# Screening crystals of space group R3m for a chosen minimum optical phonon frequency

The task is to find which of 13 crystals of space group R3m has a minimum optical phonon frequency of 25.9 cm⁻¹, within 2.0 cm⁻¹. The minimum optical phonon frequency is calculated for one candidate at a time, with PET-MAD-S 1.6 in UPET. The following table gives the bulk modulus of each candidate. The values come from earlier calculations.

```
candidate    bulk modulus (GPa)
CdSnN2                    116.5
Y2Sc4InN7                 175.3
ZnAlInS4                   80.5
Zn4HgS5                    69.8
Cd4Hg3Te6Se                39.3
Al2GaIn2N5                172.1
Ge9C                       73.9
InCuAg2Au                  89.2
ZnHgSeS                    57.3
Ga3Pt2Sn                  101.9
Mg5TeS4                    52.3
Zr4Te3SeS4                 37.6
HfNbSiC                   166.8
```

For crystals of space group R3m, earlier results link bulk modulus and minimum optical phonon frequency. A higher value of one mostly comes with a higher value of the other. The choice of candidates follows this. A first calculation for Y2Sc4InN7 yields a minimum optical phonon frequency of 76.6 cm⁻¹. The result is too high. So the search turns to a lower bulk modulus. The choice is Ga3Pt2Sn, at 101.9 GPa. Its result is 41.7 cm⁻¹. The straight line through the last two results points to a bulk modulus of about 68.7 GPa. The next candidate is Zn4HgS5, at 69.8 GPa. Its value is 24.9 cm⁻¹. The result matches the target of 25.9 cm⁻¹ within the tolerance. The search ends with this crystal.